The goal is a crystal with a lattice thermal conductivity at 300 K of 20.0 W/(m K), within 3.0 W/(m K). The candidates are 14 crystals of space group P-4m2. We compute them one after another with PBEsol in Quantum ESPRESSO.

Previous calculations provide the transverse speed of sound for all candidates. The table below collects them.

```
candidate  transverse speed of sound (km/s)
YScN2                                   2.9
ZnCdSe2                                 1.9
Cd2TeSe                                 1.6
Al2AsP                                  3.7
AlInP2                                  3.2
Mg2TeS                                  2.1
Cd2TeS                                  1.7
B2SbP                                   4.7
ZnBeS2                                  3.7
AlBP2                                   5.3
Be2SeS                                  4.1
YInN2                                   2.4
AlInAs2                                 2.6
GaBP2                                   4.7
```

The choice of candidates follows a trend in earlier results for crystals of space group P-4m2. There, a higher transverse speed of sound mostly comes with a higher lattice thermal conductivity at 300 K.

1. ZnBeS2 is calculated first. The result is 30.2 W/(m K).
2. This exceeds the target. The next candidate has a lower transverse speed of sound. We choose AlInP2, with 3.2 km/s, which yields 35.0 W/(m K).
3. The result for AlInP2 moved away from the target, against the rule of thumb. The transverse speed of sound is therefore not the only factor. The search continues. Since the value is above the target, we try AlInAs2, with a lower transverse speed of sound of 2.6 km/s. This gives 20.0 W/(m K).

It matches 20.0 W/(m K) within the tolerance. The search ends after three runs.